Our aim is to tune the strain along [100] under uniaxial stress until the volume per atom of TiAl (P4/mmm) equals 16.08 Å³ within 0.01 Å³, with every step computed using PBE in the unnamed code. In answering it, we can draw only on calculations at -2, -1, 0, +1 and +2 %, the settings at which runs are possible.

The first run, at 0 %, gives 16.23 Å³. The result up to this point is too high. It is known that stretching a crystal usually gives it more volume, so the setting has to be shifted accordingly, and with -2 % the calculation gives 16.08 Å³. This meets the target: at -2 % the result is 16.08 Å³, reached after two runs in all.